Among 9 crystals that contain nitrogen, a crystal with a mean nearest-neighbour distance of 2.107 Å within 0.030 Å is sought. The mean nearest-neighbour distance is calculated for one candidate at a time, with r2SCAN+D3(BJ)-ATM in the unnamed code.

The mean atomic mass is already known for each candidate and is listed below.

| candidate | structure | mean atomic mass (u) |
|---|---|---|
| Te2H3C4NO | P-1 | 30.6 |
| ZrTiN2 | P4/mmm | 41.8 |
| VMoN2 | P-6m2 | 43.7 |
| H3C4S2NO | P-1 | 13.2 |
| ZrTiN2 | Cm | 41.8 |
| AlN | rock salt | 20.5 |
| H3Se2C4NO | P-1 | 21.7 |
| ZrTiN2 | R-3m | 41.8 |
| ZrTiN2 | C2 | 41.8 |

Earlier results for crystals that contain nitrogen show that those with a higher mean atomic mass mostly have a larger mean nearest-neighbour distance. For crystals that contain nitrogen, this is used to guide the choice.

Calculation of the first candidate, Te2H3C4NO, yields 1.365 Å. With the result too low, VMoN2 is calculated next, as its mean atomic mass of 43.7 u is higher. The value obtained is 2.099 Å. The target is met by VMoN2, at 2.099 Å, after two runs.